I want the density of Fe2CoNi (Heusler) to come to 8.969 g/cm³, within 0.020 g/cm³, and I search for the pressure that achieves this with SevenNet-l3i5 calculations in SevenNet 0.13.0. Runs are available at 0, 3, 6 and 12 GPa and at no other setting.

My first run, at 0 GPa, gives 8.858 g/cm³. The current result is too low. I use the fact that pressure raises the density to choose the side, and run 3 GPa. The result is 8.972 g/cm³.

This is within the tolerance of the target, so I stop here after two runs. Exactly 8.969 g/cm³ would lie at about 2.92 GPa, interpolating between the runs.